# Crystals of two elements: selection by volume per atom

Objective: a volume per atom of 11.237 Å³ ± 0.700 Å³ among 11 crystals of two elements. Method: HSE06 in the unnamed code, one candidate per run.

Values of mean atomic mass, available for all candidates, are given in the following table.

| candidate | structure | mean atomic mass (u) |
|---|---|---|
| MoP | WC type | 63.46 |
| MnO | wurtzite | 35.47 |
| Si3Sb4 | P6_3/m | 81.61 |
| TiO2 | I4_1/amd | 26.62 |
| Ta2Se5 | Cmmm | 108.11 |
| MgSe | zinc blende | 51.64 |
| SiC | zinc blende | 20.05 |
| AlSe | rock salt | 52.98 |
| MgTe | NiAs type | 75.95 |
| Hf3B2 | P4/mbm | 111.42 |
| BAs | wurtzite | 42.87 |

Guiding rule, from earlier results for crystals of two elements: the mean atomic mass and the volume per atom mostly rise together, so a higher mean atomic mass points to a larger volume per atom.

1. First candidate: Hf3B2. Calculated volume per atom: 14.659 Å³.
2. This is too high, so a crystal with a lower mean atomic mass is next: Ta2Se5, with 108.11 u. It gives 28.095 Å³.
3. Ta2Se5 deviates from the expected trend: its value moved away from the target. Mean atomic mass alone does not determine the outcome. Continuing. Since the result is above target, MnO is chosen for its lower mean atomic mass of 35.47 u. It gives 13.668 Å³.
4. Fitting a straight line to the last two results gives a mean atomic mass near 23.23 u. SiC, with 20.05 u, is closest among those left and returns 10.282 Å³.
5. A straight line through the two latest points meets the target near a mean atomic mass of 24.40 u, so TiO2 (26.62 u) is chosen. Result: 11.296 Å³.

This crystal meets the target, and no further candidates need to be checked.